## Biaxial strain in the (010) plane as a control parameter for the minimum direct gap of ZnCdSnO4 (Imma)

The aim was to identify the biaxial strain in the (010) plane at which ZnCdSnO4 (Imma) has a minimum direct gap of 0.50 eV, within 0.01 eV. To this end, PBEsol calculations were carried out with VASP 6.6.1. Only the settings -1.6, -0.8, 0, +0.8 and +1.6 % could be sampled in the calculations.

A first run at 0 % gave 0.44 eV. The value was too low. To establish the direction of the change, a further run was carried out at +0.8 %, which gave 0.40 eV. A step in the opposite direction, to −0.8 %, was taken because the previous one had increased the deviation. This gave 0.48 eV. As the target had not yet been reached, the setting was moved further to −1.6 %, where 0.51 eV was obtained. This result agrees with the target within the tolerance, so that no further runs were required. Exactly 0.50 eV would be reached at approximately −1.333 %, as estimated by interpolation between the runs.